The task is to find the biaxial strain in the (001) plane at which ZrHf2CN2 (I4/mmm) has a density of 11.279 g/cm³. A deviation of 0.020 g/cm³ is allowed. Each run is a calculation with PET-MAD-S 1.6, done in UPET. The runs can be done at -2.4, -1.6, -0.8 and 0 %. No other settings are possible.

The first setting is 0 %. The value there is 11.139 g/cm³. The value so far is too low. We know that stretching a crystal usually lowers its density. So the next setting is -1.6 %, on the side this points to. It gives 11.444 g/cm³.

A straight line through the last two runs reaches the target at about -0.73 %. The nearest setting available is -0.8 %. It gives 11.291 g/cm³. This value is close enough to the target of 11.279 g/cm³. The search stops here.

The next table sums up every run described above. The order is the order of the runs.

```
strain (%)  density (g/cm³)
0                    11.139
-1.6                 11.444
-0.8                 11.291
```